### Tuning the mean nearest-neighbour distance of SrTiSnPbO6 (Pmm2) through the biaxial strain in the (001) plane

To find out at which biaxial strain in the (001) plane the mean nearest-neighbour distance of SrTiSnPbO6 (Pmm2) equals 2.038 Å to within 0.002 Å, a series of LDA calculations was run in the unnamed plane-wave code. Only the settings -3, -1.5, 0, +1.5 and +3 % were available for the runs.

The first run, at 0 %, gives 2.046 Å. It is known that stretching a crystal usually moves its atoms apart. As the current value was too high, this pointed towards −1.5 %, and that run returned 2.037 Å. That is within the tolerance, so this run concluded the search.